At which biaxial strain in its plane does the ionisation energy of CrGeTe3 (single layer) come to 4.99 eV, within 0.02 eV? This was determined from PBE calculations performed in Quantum ESPRESSO 7.5. The structures were not relaxed in this step but had already been optimised with PBEsol. Runs are available at -1.2, 0, +1.2 and +2.4 % and at no other settings.

We began at 0 %, which yielded 4.84 eV. With the value too low and only one run available, the direction was uncertain, so a second calculation was carried out at +2.4 %. It gave 5.14 eV. The last two results, joined by a straight line, point to about +1.2 %. A calculation at the nearest available setting, +1.2 %, gave 5.00 eV. The result is within the tolerance, and no further runs were needed. In total the search took three runs.